To find which of 15 crystals that contain silicon has a mean nearest-neighbour distance within 0.030 Å of 2.347 Å, I calculated the candidates in turn with PBEsol, using VASP.

These are the candidates, each with its known mean atomic mass:

| candidate | structure | mean atomic mass (u) |
|---|---|---|
| NiRu4Si10 | I4/m | 49.6 |
| Hf2CoNi3Si4 | Cm | 70.4 |
| Si12GeSnC10 | Amm2 | 27.0 |
| HfNbRu4Si4 | P4/mmm | 78.8 |
| AlAg12SiSb2 | Fmm2 | 99.6 |
| Li4SiCS6 | C2 | 21.7 |
| Si3Bi4O12 | I-43d | 58.5 |
| ZrNi6Si3Ge3 | P-6m2 | 57.3 |
| Hf3Ti5Si8 | Pmm2 | 62.5 |
| HfTi2Si3 | Cmmm | 59.7 |
| ZrSiGe2O8 | Pmmm | 32.7 |
| Si7GeSn2C2 | Cm | 44.2 |
| VCo3Si8 | Cmmm | 37.7 |
| Zr2SiGeO8 | Cm | 34.3 |
| SrGaSiH | P3m1 | 46.6 |

Among crystals that contain silicon, a higher mean atomic mass has mostly gone with a larger mean nearest-neighbour distance in earlier results. I let that steer which candidate to try.

I started with Li4SiCS6, whose mean nearest-neighbour distance came out at 2.068 Å. That was too low. I tried VCo3Si8 next, with a mean atomic mass of 37.7 u, which is higher, and found 2.308 Å. Following a straight line through the last two results, the target lies at a mean atomic mass of about 40.3 u. The nearest crystal left is Si7GeSn2C2 (44.2 u), and its result was 2.128 Å. This didn't follow the rule: Si7GeSn2C2 took me further from the target. Evidently mean atomic mass doesn't decide everything, so I continued. As the last result was too low, the search moved to a higher mean atomic mass and took Si3Bi4O12 (58.5 u), giving 1.757 Å. Si3Bi4O12 moved the result away from the target despite its mean atomic mass, which shows that mean atomic mass isn't the whole story. The search went on from there. As the last result was too low, the search moved to a higher mean atomic mass and took HfNbRu4Si4 (78.8 u), giving 2.461 Å. The last two points, on a straight line, suggest a mean atomic mass of about 75.5 u. Among those left, Hf2CoNi3Si4 is nearest with 70.4 u. It came out at 2.353 Å. So this is the crystal I was looking for, and I stopped after six runs.